This search runs through 12 crystals of space group P-6m2 one by one. It stops at a density of states near the Fermi level of 0.233 states/eV per atom, within 0.020 states/eV per atom. All calculations use SCAN in VASP. The geometries are r2SCAN-relaxed.

The mean atomic mass of all candidates is already at hand:

\begin{tabular}{lr}
\hline
candidate & mean atomic mass (u) \\
\hline
HfAlWC & 100 \\
TaPt4Ge & 172 \\
Ti2Ta2VN5 & 58 \\
Zr3W2N5 & 71 \\
Cd3Ge3B2C2 & 60 \\
In2CdSnO6 & 56 \\
Pt4SiGe & 147 \\
Ta2NbWC4 & 86 \\
Zn3TlAs2P & 83 \\
SrCu4CS & 55 \\
NbMoN2 & 54 \\
HfTiWC & 106 \\
\hline
\end{tabular}

Earlier results for crystals of space group P-6m2 show a trend. Those with a higher mean atomic mass mostly have a higher density of states near the Fermi level. This guides the choice.

The search starts with Cd3Ge3B2C2. The result is 0.321 states/eV per atom.

That is too high. The next candidate has a lower mean atomic mass: SrCu4CS, at 55 u. It gives 0.222 states/eV per atom.

This is the crystal sought. The search ends after two runs.